We wish to determine the pressure that brings the minimum direct gap of Sc2ZnSiO6 (I4/m) to 4.118 eV, to within 0.004 eV. The calculations are made in the unnamed code with HSE06+D3(BJ). All structures had been relaxed beforehand, using LDA. The available settings are limited to 0, 2, 4 and 8 GPa, and the answer must be sought among these.

The first run, at 4 GPa, gives 4.098 eV.

The result falls short of the target. With only one point, the right direction is unknown, so a second calculation follows at 8 GPa. It gives 4.057 eV.

A linear estimate from the last two runs places the target near 2.0 GPa. The closest setting we can use is 2 GPa, and there the result is 4.121 eV.

With this result the target is met within the tolerance. In total the search required three runs.